### Search among films with (010) faces that contain oxygen for a set ionisation energy

Target: an ionisation energy of 5.0 eV, within 0.1 eV, for one of 13 films with (010) faces that contain oxygen. Calculations are done one at a time with PBE in VASP. The table below gives the mean nearest-neighbour distance of the candidates as found in earlier calculations.

```
candidate,crystal structure,film,mean nearest-neighbour distance (Å)
GeO2(010),Pbcn,10.8 Å,1.86
CaTi2O5(010),Pmmn,5.9 Å,1.89
ZrHfO4(010),Pmmn,3.6 Å,1.99
HfSnO4(010),Cmmm,10.3 Å,2.04
Zr2SnO6(010),–,"8 Å, Sn at the surface",2.03
HfTiO4(010),P2_1/m,7.3 Å,1.88
Pb2O3(010),P2_1/c,11.5 Å,2.18
Ge2N2O(010),Cmc2_1,8.8 Å,1.78
SiO2(010),Pna2_1,10.7 Å,1.60
Ta2O5(010),Pmmn,19.7 Å,1.93
LiNO2(010),Imm2,12.9 Å,1.48
Al2O3(010),Pnnm,19.4 Å,1.73
SiGeO4(010),Cmmm,15.5 Å,1.82
```

Among films with (010) faces that contain oxygen, a larger mean nearest-neighbour distance mostly goes with a lower ionisation energy, according to earlier results. The choice follows this.

Starting with Ge2N2O(010), the ionisation energy comes out at 6.6 eV.

Since the value is too high, a crystal with a larger mean nearest-neighbour distance is chosen next. This is Pb2O3(010), with 2.18 Å, and it gives 5.0 eV.

Match found. The search ends with this crystal.